Using PBE in CP2K, candidates from 12 films with (111) faces are calculated in turn to find an ionisation energy of 6.2 eV, within 0.1 eV. Each candidate and its band gap, computed earlier:

```
candidate	crystal structure	film	band gap (eV)
CaCl2(111)	–	8 Å, Cl at the surface	5.148
K2PdCl6(111)	Fm-3m	11.5 Å	1.295
Cs2SnI6(111)	Fm-3m	13.9 Å	0.395
CdF2(111)	fluorite	12.7 Å	3.016
K2PtBr6(111)	Fm-3m	17.3 Å	1.263
Ca2OsH6(111)	Fm-3m	8.3 Å	2.772
Ge(111)	diamond	13.1 Å, H-capped	0.210
CeO2(111)	fluorite	9.3 Å	1.748
BaF2(111)	fluorite	10.8 Å	6.105
CaICl(111)	–	8 Å, I at the surface	4.245
Cu2O(111)	Pn-3m	9.9 Å	0.480
Cd3Br2F4(111)	–	10 Å, Br at the surface	2.046
```

Among films with (111) faces, a larger band gap has mostly gone with a higher ionisation energy in earlier results, so that guides which candidate to try. The search begins with BaF2(111), whose ionisation energy is 7.2 eV. The value lies above the target. A smaller band gap is called for, and CaCl2(111), at 5.148 eV, gives 7.5 eV. The result for CaCl2(111) moved away from the target, against the rule of thumb, so the band gap is not all that counts. The search goes on. Since the value is too high, CdF2(111) is tried next for its smaller band gap of 3.016 eV. It gives 8.3 eV. Against the rule of thumb, CdF2(111) moved the result away from the target. So the band gap is not the only factor. Searching on. Since the value is too high, Ge(111) is tried next for its smaller band gap of 0.210 eV. It gives 3.9 eV. Following a straight line through the last two results, a band gap of about 1.677 eV should fit. CeO2(111), with 1.748 eV, is the nearest remaining and gives 6.3 eV. Found after five runs: this crystal is within the tolerance of the target value.